Search over pressure for a target lattice parameter b of MoO3 (Cmcm)

The question addressed is at which pressure the lattice parameter b of MoO3 (Cmcm) reaches 13.64 Å, within 0.07 Å. This is answered by optB88-vdW calculations in CP2K. The runs are limited to 0, 1, 2 and 4 GPa, and no other settings can be calculated.

A first run was made at 0 GPa, giving 14.36 Å.

The result so far is too high. Given that pressure usually shortens the lattice parameters, the appropriate next setting is 1 GPa, and the value obtained with it is 13.99 Å.

The linear estimate based on the last two runs is about 1.9 GPa. Since 2 GPa is the nearest available setting, it was chosen, giving 13.79 Å.

The direction of the last step was correct, but it did not go far enough. At 4 GPa, further on, 13.42 Å was obtained.

Between the neighbouring settings 2 GPa and 4 GPa, the results pass the target of 13.64 Å, yet neither is within the tolerance. It is estimated by linear interpolation that the target is reached at about 2.8 GPa. The closest value obtained is 13.79 Å, with 2 GPa.